It was to be found which of 10 crystals that contain zirconium reaches a density of states at the Fermi level of 0.25 states/eV per atom, within 0.04 states/eV per atom. For this, the candidates were calculated one at a time with PBE, using CP2K 2026.2. For each candidate the mean nearest-neighbour distance was known beforehand from earlier calculations, as shown in the following table.

```
candidate    structure  mean nearest-neighbour distance (Å)
Zr2HfCN2          P3m1                               2.2952
ZrN          rock salt                               2.3062
ZrNbN2            P3m1                               2.0511
CaZrC4             P-1                               1.6673
ZrPbS           P4/nmm                               2.6974
LaZrC4            C2/m                               1.6959
ZrTa              Cmmm                               2.9514
ZrNbCu2           Pmma                               2.6136
ZrC          NiAs type                               2.3615
ZrCo2      cubic Laves                               2.5822
```

In the search, use was made of earlier results for crystals that contain zirconium, which show that a higher density of states at the Fermi level is mostly found together with a larger mean nearest-neighbour distance. The first calculation was done for Zr2HfCN2 and gave a density of states at the Fermi level of 0.31 states/eV per atom. Too high a result was obtained, and the next candidate, ZrNbN2, was picked for its smaller mean nearest-neighbour distance of 2.0511 Å. Its result is 0.82 states/eV per atom. Against the rule of thumb, ZrNbN2 took the result further from the target. Evidently the mean nearest-neighbour distance is not the only thing that matters, and the search went on. To bring the result down, CaZrC4 was taken next, as its mean nearest-neighbour distance of 1.6673 Å is smaller. It gave 0.25 states/eV per atom. This agrees with the target of 0.25 states/eV per atom within the tolerance, and the search was concluded with this crystal. In total, three runs were made.